At which biaxial strain in the (001) plane does the minimum direct gap of PbZrO3 (P4mm) come to 2.61 eV, within 0.02 eV? We answer this with PW91 runs in Quantum ESPRESSO 7.5. We take structures that were relaxed beforehand with PBEsol, not with the method of these calculations. We can run the calculations only at -2, -1, 0, +1 and +2 %.

Starting point 0 %. Result: 2.69 eV.
That is too high, and one run does not show which way to go. A second run at -2 % gives 2.88 eV.
We fit a straight line to the last two runs, which hits the target near +0.8 %. The run at +1 %, closest to that, gives 2.61 eV.
With 2.61 eV at +1 %, the 2.61 eV target is met after three runs.